**Finding the biaxial strain in the (0001) plane that gives Ti2AlC (P6_3/mmc) a target volume per atom**

We determine the biaxial strain in the (0001) plane at which Ti2AlC (P6_3/mmc) has a volume per atom of 13.319 Å³. The tolerance is 0.030 Å³. Calculations use PBEsol as implemented in the unnamed plane-wave code. Calculations are available only at -1.5, -0.75, 0, +0.75 and +1.5 %.

The first run, at 0 %, gives 13.626 Å³. The result to date is too high. The next step follows from the fact that stretching a crystal usually gives it more volume. Setting -1.5 % gives 13.313 Å³. With this result inside the tolerance, the search stops. By interpolation, the setting for exactly 13.319 Å³ is about -1.471 %.